At what share of In replaced by Ga does the lattice parameter a of AlIn4As3P2 (Cm) come to 21.1301 Å, within 0.0700 Å? The runs below, done with PET-OMAD-S in UPET 0.3.1, answer this. I should say that runs are possible at 0, 25, 50, 75 and 100 % and at nothing in between.

I started at 25 %, which gave 21.4937 Å. This is above the target, but a single run doesn't show which way to move. A second run at 75 % gave 20.7681 Å.

Drawing a straight line through the last two results puts the target at roughly 50 %. The closest setting I could use was 50 %, and it gave 21.1413 Å. That meets the target within the tolerance, so there was no need to go further. In all, the search used three runs.